Calculations with RPBE in SIESTA are used to find the strain along [010] under uniaxial stress at which ZnCd5Se5S (Pm) has a volume per atom of 29.01 Å³, to within 0.02 Å³. At settings other than 0, +1.2, +2.4 and +3.6 %, no runs could be done.

Starting at 0 % gives a value of 28.86 Å³. Up to this point the value was too low. It is known that stretching a crystal usually gives it more volume, so the search moved to +2.4 % and obtained 29.07 Å³. The last two runs give a linear estimate of about +1.7 %. The nearest setting to this is +1.2 %, where the result is 28.97 Å³. Settings +1.2 % and +2.4 % are neighbours, and their results bracket 29.01 Å³. Since neither result falls within the tolerance, no setting was found. The closest result, 28.97 Å³, belongs to +1.2 %. A linear estimate places the target at about +1.7 %.